Here we search among 9 crystals that contain tin for one with a maximum zone-centre phonon frequency without LO shift of 191.28 cm⁻¹, within 8.00 cm⁻¹. Each candidate is calculated in turn with rVV10 in the unnamed code. The table below gives the volume per atom for each candidate, as obtained in earlier calculations.

```
candidate         volume per atom (Å³)
ZrSnTe4 (P-3m1)                   32.7
NbSn2S6 (P-3m1)                   22.4
Sn2AsBr (Amm2)                    29.3
WSnS4 (P-6m2)                     20.8
SnI2 (R-3m)                       41.6
SnPbTeC (R3m)                     30.8
NbSnS4 (P-6m2)                    21.5
SnS (Pnma)                        25.9
Sn2TeSeS2 (P3m1)                  27.2
```

Previous results for crystals that contain tin point to a simple trend, in which those with a larger volume per atom mostly have a lower maximum zone-centre phonon frequency without LO shift. The choice of candidates follows this trend. Our first choice is SnS. Its maximum zone-centre phonon frequency without LO shift is 267.48 cm⁻¹. To bring the result down, we choose SnPbTeC, whose volume per atom is larger at 30.8 Å³. The calculation gives 526.37 cm⁻¹. SnPbTeC takes us further from the target, which the rule of thumb does not predict. The volume per atom alone does not decide the outcome, so the search goes on. To bring the result down, we choose SnI2, whose volume per atom is larger at 41.6 Å³. The calculation gives 143.54 cm⁻¹. To bring the result up, we choose ZrSnTe4, whose volume per atom is smaller at 32.7 Å³. The calculation gives 195.15 cm⁻¹. With this result inside the tolerance, the search has found its crystal after four runs.